To find the thickness of a film with (110) faces that gives FeSi (CsCl type) a density of states near the Fermi level of 0.178 states/eV per atom (within 0.004 states/eV per atom), I ran a series of HISS calculations in the unnamed plane-wave code. For the structures themselves, a relaxation with r2SCAN was done first, and these calculations start from it. Runs can be set up at 5.8, 9.7, 13.5 and 17.4 Å, but not at any setting other than these.

I started at 5.8 Å, which gives 0.253 states/eV per atom. At an end of the range, the first value was too high. There is nothing further out to try, so the search steps inward to 13.5 Å, where the value is 0.166 states/eV per atom. The results at 5.8 Å and 13.5 Å bracket the target. A run at 9.7 Å, in between, gives 0.177 states/eV per atom. That counts as a match for the target, and the search is finished after three runs.